The density of Ti2TaAl3 (Pmmm) is to reach 6.017 g/cm³, within 0.010 g/cm³, by choice of the biaxial strain in the (100) plane. Runs use PBEsol in VASP. Runs are possible only at the following settings: 0, +1, +2 and +3 %.

Starting at 0 % gives 6.204 g/cm³.

So far the result is too high, and because stretching a crystal usually lowers its density, the search moves to +2 %: 6.023 g/cm³. This is within the tolerance. The search is complete after two runs.